**Search over biaxial strain in the (001) plane for a given volume per atom of CsCdCl3 (cubic perovskite)**

For CsCdCl3 (cubic perovskite), we look for the biaxial strain in the (001) plane at which the volume per atom equals 31.231 Å³ within a tolerance of 0.100 Å³. The answer is found by running PBE calculations in VASP 6.6.1 at several settings. Because runs are possible only at -3, -1.5, 0, +1.5 and +3 %, any setting outside this list lies beyond what the data set can address.

A first calculation at -1.5 % returns 29.660 Å³. The value so far was too low, and since stretching a crystal usually gives it more volume, the search moved to 0 %, which gave 30.233 Å³.

According to a linear estimate based on the last two runs, the target is reached at about +2.6 %. The nearest available setting is +3 %, where the result is 31.450 Å³. With the target enclosed by the runs at 0 % and +3 %, the search continues at +1.5 %, a setting between them, where the result is 30.830 Å³. No setting met the tolerance. +1.5 % and +3 % are neighbouring settings whose results lie on either side of the target of 31.231 Å³, but neither comes close enough. The closer of the two is +3 %, with 31.450 Å³, and a straight line between the two results reaches the target at about +2.5 %.